# Si3Ge2Sn (P3m1): finding the strain along [1-100] under uniaxial stress that gives the wanted uniaxial stress

At which strain along [1-100] under uniaxial stress does the uniaxial stress of Si3Ge2Sn (P3m1) reach 2.06 GPa, within 0.20 GPa? I answered this with PBE calculations in VASP 6.6.1. The only settings available for runs are -2, -1, +1 and +2 %.

I started at -1 %, which gives -1.00 GPa.
The result so far is too low. Since more stretching needs more tensile stress, I moved to +2 %, which gives 2.11 GPa.
That is close enough to 2.06 GPa, so I ended the search here.